The aim is to find the biaxial strain in the (10-10) plane that brings the density of La7Ni3 (P6_3mc) to 6.504 g/cm³ with a tolerance of 0.010 g/cm³. Calculations are carried out at the PBE level in Quantum ESPRESSO 7.5. No settings other than -1, 0, +1 and +2 % were included in the calculations.

At 0 %, the first run returns 6.633 g/cm³. The result to date is too high. It is established that stretching a crystal usually lowers its density, so the search continues with +2 %, for which a value of 6.505 g/cm³ is obtained. As this matches 6.504 g/cm³ within the tolerance, the procedure is complete after two runs.